Selecting from crystals that contain indium by their minimum direct gaps

The aim of this search is to find which of 10 crystals that contain indium has a minimum direct gap of 0.681 eV, within 0.030 eV. The minimum direct gap is calculated with PBE+D3(BJ) in VASP for one candidate at a time. The following table collects the formation energy of every candidate, taken from earlier calculations.

```
candidate           formation energy (eV/atom)
In2Se2S (Cm)                           -0.5340
In8Te2Se3S3 (P3m1)                     -0.4388
In2SeS (P6_3mc)                        -0.5246
In4TeSe2S (Pm)                         -0.4388
Al2Ga5InTe8 (P3m1)                     -0.2898
InSeBr (Pnma)                          -0.6783
InB7N8 (Amm2)                          -0.7655
InS (P-6m2)                            -0.5865
Ga2In2TeSe3 (Cm)                       -0.4373
GaIn3O6 (R3)                           -1.6887
```

Among crystals that contain indium, earlier results show that those with a higher formation energy mostly have a smaller minimum direct gap. This trend guided the choice of candidates.

For In8Te2Se3S3, the first candidate, the minimum direct gap is 0.153 eV. This is too low, so a crystal with a lower formation energy is tried next: InB7N8, whose formation energy is -0.7655 eV/atom. It gives 0.744 eV. By a linear estimate from the last two runs, the target lies at a formation energy of about -0.7307 eV/atom. The calculation for the nearest remaining candidate, InSeBr with -0.6783 eV/atom, gives 1.148 eV. With InSeBr, the result moved in the direction opposite to the one suggested by the formation energy. The rule of thumb is thus only approximate, and the search proceeds. With the result too high, In2SeS is chosen next for its higher formation energy of -0.5246 eV/atom. It gives 0.574 eV. The last two results define a straight line that reaches the target at a formation energy of about -0.5533 eV/atom. Of the candidates not yet calculated, In2Se2S (-0.5340 eV/atom) is closest, and its result is 0.688 eV. This value meets the target within the tolerance, so this crystal is the one being looked for.